From 15 crystals that contain beryllium, a crystal with a minimum optical phonon frequency of 67.5 cm⁻¹, within 9.0 cm⁻¹, is to be found. Candidates are calculated singly with PBEsol in Quantum ESPRESSO 7.5.

Earlier calculations give the following values of bulk modulus for the candidates.

\begin{tabular}{lrr}
\hline
candidate & structure & bulk modulus (GPa) \\
\hline
BeCdSeS & Pmm2 & 69.56 \\
ZnBeS2 & P3m1 & 85.83 \\
Be2HgS3 & P3m1 & 78.12 \\
ZnBeS2 & R3m & 86.40 \\
Zn2BeSe2S & Imm2 & 74.80 \\
Be2CdN2 & P-3m1 & 186.65 \\
MgBe3O4 & Pm & 181.45 \\
BeCl2 & P3\_121 & 21.83 \\
Be5Pt & F-43m & 174.80 \\
MgBeO2 & P3m1 & 150.39 \\
BeS & wurtzite & 97.41 \\
Be2B & antifluorite & 148.84 \\
BeHgS2 & P3m1 & 69.96 \\
Zn2BeSeS2 & P3m1 & 77.91 \\
BeCdTeSe & Pmm2 & 56.01 \\
\hline
\end{tabular}

The choice is guided by a trend seen in earlier results for crystals that contain beryllium: the bulk modulus and the minimum optical phonon frequency mostly rise together.

For Be5Pt, the first candidate, the minimum optical phonon frequency comes out as 282.0 cm⁻¹. This is too high, so a crystal with a lower bulk modulus is taken next: ZnBeS2 (R3m), with 86.40 GPa. It gives 109.5 cm⁻¹. A straight line through the last two points meets the target at a bulk modulus of about 64.88 GPa. The nearest remaining crystal is BeCdSeS (69.56 GPa), which gives 82.3 cm⁻¹. A linear estimate from the last two results places the target near a bulk modulus of 60.40 GPa. The closest remaining candidate, BeCdTeSe at 56.01 GPa, yields 64.0 cm⁻¹. The search among the crystals ends here, since this one fulfils the condition.